**Finding a crystal with a chosen Debye temperature among crystals that contain hafnium**

Among 15 crystals that contain hafnium, we look for a Debye temperature of 734 K. Anything within 10 K will do. The Debye temperature comes from PET-OMat-S calculations in UPET, done for one candidate after another.

Each candidate's mean nearest-neighbour distance is known from earlier calculations. The table lists them.

| candidate | structure | mean nearest-neighbour distance (Å) |
|---|---|---|
| HfTi6N7 | I4/mmm | 2.11 |
| HfIrSi2 | Pmma | 2.55 |
| HfMn3Fe3Si5Ge | P1 | 2.43 |
| HfV2WN4 | P3m1 | 2.13 |
| ZrHf3Nb2N6 | P3m1 | 2.24 |
| Zr5HfO6 | P-6 | 2.19 |
| HfNbRu4Si4 | P4/mmm | 2.48 |
| HfCo4Ge6 | I-42m | 2.36 |
| HfFe6Si6 | P6/mmm | 2.41 |
| HfNbN2 | P-3m1 | 2.24 |
| Hf3VN4 | Imm2 | 2.19 |
| HfNiPb | half-Heusler | 2.69 |
| ZrHfNb2N4 | Pmm2 | 2.25 |
| HfTaWC3 | I4mm | 2.21 |
| HfTaNbC3 | Imm2 | 2.26 |

Here a rule from crystals that contain hafnium helps. As the mean nearest-neighbour distance goes up, the Debye temperature mostly goes down in these crystals. We choose accordingly. Our first calculation is for HfCo4Ge6. It gives 377 K. With the result below the target, the search moved to HfTi6N7, whose mean nearest-neighbour distance is smaller at 2.11 Å, and obtained 732 K. So this is the crystal that matches the target of 734 K. The search ends.